**Searching crystals of three elements for a target density**

Among 10 crystals of three elements, the aim is to find one with a density of 5.50 g/cm³, within 0.30 g/cm³, by calculating the density with PET-OMat-S in UPET for one candidate after another.

Listed below is the mean atomic mass of every candidate, which is known in advance.

| candidate | mean atomic mass (u) |
|---|---|
| Zn3TeS2 (I-4m2) | 64.64 |
| MnRhS4 (P2_1/c) | 47.68 |
| CrAgTe2 (P-3m1) | 103.77 |
| MnGeO4 (Cmmm) | 31.93 |
| AlCoPt (P3m1) | 93.67 |
| PbSb2O6 (R-3m) | 60.75 |
| Al5SbAs4 (R3m) | 55.64 |
| Co2AgPd (P-6m2) | 83.04 |
| Ag2Pt3Ru5 (Cmmm) | 130.63 |
| AlNiCu (Cm) | 49.74 |

Among crystals of three elements, a higher mean atomic mass has mostly gone with a higher density in earlier results, and this guides the search. The search starts with CrAgTe2, which gives 7.16 g/cm³. Since the result is too high, the next candidate has a lower mean atomic mass. This is AlCoPt, at 93.67 u, and it gives 11.45 g/cm³. The result for AlCoPt went the wrong way, which shows that the mean atomic mass is not the only thing that counts. The search continues from here. With the result above the target, MnRhS4 is chosen for its lower mean atomic mass of 47.68 u. It gives 5.53 g/cm³. Since this is within the tolerance of the target value, this crystal is the one that was looked for, found after three runs.